We want to know the biaxial strain in its plane for which the mean nearest-neighbour distance of LiBiCl4 (single layer) comes to 2.668 Å within 0.002 Å. Calculations with PBE, carried out in GPAW, will tell us. The calculations in this exercise can only be run at the following settings: -1.5, -0.75, 0, +0.75 and +1.5 %.

A first run at 0 % gives a value of 2.679 Å.

Since the value is too high and stretching a crystal usually moves its atoms apart, there is no need to test settings on the other side. The next run, at -0.75 %, produces 2.669 Å. This meets the target of 2.668 Å within the tolerance, and the search is complete.